This search concerns InGaZnO4 (R3m) and its band gap. The target is 3.342 eV, with a tolerance of 0.020 eV. The setting to vary is the pressure, and the runs use G0W0@r2SCAN in VASP. The geometries come from an earlier relaxation with r2SCAN, a separate method. Runs can be carried out at 0, 2.5, 5 and 10 GPa and at no other settings.

At 0 GPa, the first run gives 3.159 eV.

The first run was made at a setting at one end of the range, and its value was too low, so only settings on one side remain. The next run therefore uses 5 GPa, which gives 3.330 eV.

That meets the target of 3.342 eV. No further runs are needed.